**Searching among crystals of space group P3m1 for a wanted minimum optical phonon frequency**

The task is to pick, from 12 crystals of space group P3m1, the one whose minimum optical phonon frequency is 82.81 cm⁻¹ within 4.00 cm⁻¹. We work through the candidates one by one, using PET-OMat-S in UPET 0.3.1.

From earlier calculations, we already know the bulk modulus of each candidate. They are listed here.

| candidate | bulk modulus (GPa) |
|---|---|
| NbAl2Mo3N6 | 293 |
| InCo2Cu | 116 |
| AlB2PN2 | 195 |
| MgPb2Se2S | 50 |
| Pb4TeSeS2 | 30 |
| Al3NiIrRu | 193 |
| AlIn5Sb3As3 | 42 |
| Ti2Fe8WMo | 145 |
| In3NiCu | 75 |
| Zn4Cd4SeS7 | 57 |
| Ni5Pt3Si4 | 159 |
| Al4GaInSb6 | 45 |

A useful pattern from earlier results: among crystals of space group P3m1, a higher bulk modulus mostly comes with a higher minimum optical phonon frequency. We will use this as a guide.

The first candidate is NbAl2Mo3N6, and its minimum optical phonon frequency comes out as 91.83 cm⁻¹. To bring the value down toward the target, we try AlB2PN2, with a lower bulk modulus of 195 GPa. The result is 130.44 cm⁻¹. For AlB2PN2 the value went the wrong way, which the rule of thumb did not predict. This shows the bulk modulus is only part of the story, and the search continues. We are above the target, so we go to InCo2Cu, whose bulk modulus of 116 GPa is lower. This gives 70.90 cm⁻¹. From a linear estimate through the last two points, the target lay near a bulk modulus of 132 GPa. The nearest candidate left was Ti2Fe8WMo, with 145 GPa. Its result was 80.94 cm⁻¹. We are now close enough to the target of 82.81 cm⁻¹, and this crystal is the one we wanted.